# Selecting from crystals of space group I-4m2 by formation energy

Among 11 crystals of space group I-4m2, we look for a formation energy of -3.07 eV/atom, allowing a tolerance of 0.05 eV/atom. The formation energy is computed with r2SCAN in VASP, one candidate at a time. Values of the mean nearest-neighbour distance are already available for all candidates from earlier calculations and are summarized in the following table.

```
candidate,mean nearest-neighbour distance (Å)
ScGaIn2N4,2.1789
Ga4InN5,1.9782
Al3As2P,2.4193
HfTiS4,2.4369
ZnCd2SeS2,2.4740
Ga2BSbAs2,2.3567
GaIn2As2P,2.5201
Hf2SiSnO8,1.8335
TiAlN,2.0224
In2GeTe4,2.9173
Al2GaBiAs2,2.5239
```

Earlier results for crystals of space group I-4m2 show that those with a larger mean nearest-neighbour distance mostly have a higher formation energy. This tendency guides the choice among the candidates. Starting with TiAlN, we obtain a formation energy of -0.89 eV/atom. This is too high, so a crystal with a smaller mean nearest-neighbour distance comes next: Hf2SiSnO8, whose mean nearest-neighbour distance is 1.8335 Å. It gives -3.04 eV/atom. This crystal is therefore the one that was sought, and the search ends after two runs.